This search concerns ZnSiP2 (chalcopyrite). We want its band gap to come to 0.93 eV, within 0.01 eV, by choosing the isotropic strain. Each setting is calculated with PBEsol in the unnamed code. The calculations can be done only at -3, -2.25, -1.5, -0.75 and 0 %.

We start at 0 %. The result is 1.16 eV. The first run was made at an extreme setting. Its result was too high. That leaves only the settings on one side. The next choice is -1.5 %, which gives 1.05 eV. A straight line through the last two runs reaches the target at about -3.14 %. The nearest available setting is -3 %. It gives 0.93 eV. The run at -3 % gives 0.93 eV. That is close enough to 0.93 eV. We needed three runs in total.